Value of pressure giving a required density for SrCuO2 (Cmcm)

Which pressure gives SrCuO2 (Cmcm) a density of 5.6 g/cm³, within 0.1 g/cm³? This is determined with r2SCAN in VASP. No settings other than 0, 5, 10, 15 and 20 GPa are available for runs.

First run at 15 GPa: 6.0 g/cm³. So far the result is too high, and because pressure raises the density, the search moves to 10 GPa: 5.8 g/cm³. The last two runs, joined by a straight line, put the target at about 5.0 GPa. The run at 5 GPa, nearest available, gives 5.6 g/cm³. This meets the target within the tolerance. The search ends after three runs.